Which of 9 crystals of space group P2_1/m has a band gap of 3.0 eV, within 0.1 eV? The band gap is calculated with PBEsol in GPAW, one candidate at a time. Before these calculations, the structures were relaxed using rev-vdW-DF2. The table gives the known mean atomic mass for every candidate.

<table>
<tr><th>candidate</th><th>mean atomic mass (u)</th></tr>
<tr><td>CrMoO6</td><td>30.49</td></tr>
<tr><td>Ge3SO6</td><td>34.59</td></tr>
<tr><td>Ca3SO6</td><td>24.83</td></tr>
<tr><td>Cd3SO6</td><td>46.53</td></tr>
<tr><td>Pb3SO6</td><td>74.97</td></tr>
<tr><td>Sn3SO6</td><td>48.42</td></tr>
<tr><td>SnPbO2</td><td>89.48</td></tr>
<tr><td>Ge2SeS</td><td>64.07</td></tr>
<tr><td>GeSnSe2</td><td>87.32</td></tr>
</table>

The choice is guided by earlier results for crystals of space group P2_1/m: a higher mean atomic mass mostly means a smaller band gap.

The first candidate is Ca3SO6, with a band gap of 3.6 eV. Too high. Next is Ge3SO6, whose mean atomic mass is higher (34.59 u). Result: 2.9 eV. This matches 3.0 eV within the tolerance, so this crystal is the one looked for.